The task is to identify, among 13 films that contain sulfur, one with a work function of 5.5 eV within 0.1 eV. Calculations with r2SCAN in VASP are carried out for one candidate at a time.

Earlier calculations give the following values of the mean nearest-neighbour distance for the candidates.

| candidate | crystal structure | film | mean nearest-neighbour distance (Å) |
|---|---|---|---|
| YS(001) | rock salt | 5.5 Å | 2.76 |
| OsS2(100) | Pnnm | 4.5 Å | 2.20 |
| Ti5Se3S2(11-20) | – | 8 Å, S at the surface | 2.48 |
| NiS(10-10) | NiAs type | 11.8 Å | 2.33 |
| Ba2Li2CS(11-20) | P-6m2 | 4.1 Å | 2.43 |
| CuAsS(010) | Pnma | 3.8 Å | 2.21 |
| ThS(110) | rock salt | 10.0 Å | 2.83 |
| YTi2S4I(101) | P4/mmm | 12.4 Å | 2.42 |
| ReMoTe2S2(110) | Imm2 | 5.0 Å | 2.47 |
| ZrSiS(100) | P4/nmm | 8.9 Å | 2.56 |
| FeS2(100) | Pnnm | 4.4 Å | 2.12 |
| PtS(101) | P4_2/mmc | 6.0 Å | 2.28 |
| NaCu4S4(11-20) | P-3m1 | 7.5 Å | 2.25 |

Within films that contain sulfur, earlier results suggest that the work function is mostly smaller where the mean nearest-neighbour distance is larger. The candidates are chosen with this in mind.

The search started from ReMoTe2S2(110), for which the calculated work function is 4.7 eV. The result lies below the target. Accordingly, NiS(10-10) was selected, whose mean nearest-neighbour distance of 2.33 Å is smaller. Its calculation yielded 5.5 eV. This crystal is therefore the one sought, and the search is concluded after two runs.